Using HSEsol in VASP, the ionisation energy is calculated for candidates from a set of 12 single layers, one after another, until one reaches 7.097 eV within 0.200 eV. The crystal structures were relaxed beforehand with a different method, PBE+D3(BJ).

The table below lists the band gap of each candidate, taken from earlier calculations.

| candidate | band gap (eV) |
|---|---|
| MgCl2 | 7.38 |
| CaCdBr4 | 4.54 |
| Al2SeS | 2.77 |
| ScBiS3 | 2.78 |
| Zn2AsBr | 0.88 |
| NiO2 | 2.85 |
| As2Se3 | 2.21 |
| WS2 | 2.43 |
| WMoSe4 | 2.07 |
| TaReS4 | 1.90 |
| Sb2Te3 | 1.22 |
| Cr2SiGeTe6 | 1.08 |

The choice is guided by earlier results for single layers, in which a larger band gap was mostly accompanied by a higher ionisation energy. Starting with Cr2SiGeTe6, the search obtains an ionisation energy of 5.286 eV. The result lies below the target, so the search turns to NiO2, whose band gap of 2.85 eV is larger. Its calculated value is 9.790 eV. A linear estimate from the last two results suggests a band gap of roughly 1.79 eV. The closest remaining candidate is TaReS4 (1.90 eV), which yields 6.579 eV. Drawing a straight line through the two most recent results points to a band gap near 2.05 eV. Among the crystals left, WMoSe4, at 2.07 eV, is nearest, and its result is 5.667 eV. Here the rule of thumb fails: WMoSe4 moves the result away from the target. The band gap alone cannot predict the outcome, so the search proceeds. Because the last result is too low, the search moves to a crystal with a larger band gap, namely Al2SeS (2.77 eV). The result is 6.653 eV. The last two results, joined by a straight line, indicate a band gap of about 3.09 eV. The next candidate is therefore ScBiS3, whose band gap of 2.78 eV is closest, and the calculation gives 7.000 eV. This is close enough to the target of 7.097 eV, and the search among the crystals ends here.